The search covers 16 crystals of space group Cm that contain selenium and seeks a band gap of 2.773 eV, within 0.090 eV. The band gap of each candidate is calculated separately with HSE06@PBE in GPAW 26.7.0. The crystal structures used in these calculations had previously been relaxed with r2SCAN.

The candidates and their known mean atomic mass are listed in the table below.

| candidate | mean atomic mass (u) |
|---|---|
| Ge8Te5Se3 | 91.00 |
| AlInSe3 | 75.74 |
| CaMg2CdSe4 | 64.62 |
| Cd2TeSe | 107.85 |
| ZnIn2TeSe3 | 94.22 |
| ZnCd6Te6Se | 113.17 |
| Cd5SeS4 | 76.93 |
| Pb2SeS | 131.36 |
| GePbSb2TeSe4 | 107.43 |
| Zn3Cd5Te2Se2S4 | 81.22 |
| Zn5Te3Se2 | 86.76 |
| Cd3TeSeS | 95.98 |
| Tl3AsSe2S | 125.44 |
| Cd5Se2S3 | 81.62 |
| Mg5CdSe4S2 | 51.16 |
| Cd4TeSe2S | 95.91 |

Within crystals of space group Cm that contain selenium, earlier results link a higher mean atomic mass to a smaller value of band gap in most cases. The candidates are chosen accordingly.

The first candidate is AlInSe3, with a band gap of 1.322 eV. To raise the value, the next candidate is Mg5CdSe4S2, with a lower mean atomic mass of 51.16 u. Its result is 3.397 eV. A straight line through the previous two results reaches the target at a mean atomic mass of about 58.55 u. Calculating CaMg2CdSe4, the closest remaining candidate at 64.62 u, gives 2.787 eV. This crystal fulfils the condition, which concludes the search.